# Screening of crystals that contain caesium for a chosen value of the effective electron mass

This search targets an effective electron mass of 0.35 mₑ (within 0.04 mₑ) among 10 crystals that contain caesium. I calculate candidates one by one with r2SCAN in GPAW. For the crystal structures, I relied on a prior relaxation performed with PBEsol.

I start from the minimum direct gap values of the candidates, known from earlier calculations and collected in the following table.

```
candidate,minimum direct gap (eV)
CsCaHfNbO6 (F-43m),2.94
CsRbGe2Cl6 (Pm),4.05
Cs2PdI6 (I4/mmm),0.72
Cs2Ca2BrCl5 (Cmmm),5.80
CsLiTa2O6 (R3m),3.16
CsSr2AsCl2 (P-6m2),0.75
CsYTe2 (R-3m),2.35
Cs4HgP2 (R-3m),1.46
Cs2NaLuCl6 (Fm-3m),6.03
Cs2NaYCl6 (Fm-3m),5.68
```

In earlier results for crystals that contain caesium, candidates with a larger minimum direct gap mostly showed a larger effective electron mass. I choose the next candidate accordingly.

CsLiTa2O6 is calculated first and gives 0.73 mₑ.

With the result above the target, I move to Cs4HgP2, whose minimum direct gap of 1.46 eV is smaller. The calculation gives 0.33 mₑ.

I therefore take this crystal as the one I was looking for, since its result meets the target within the tolerance. In total I made two runs.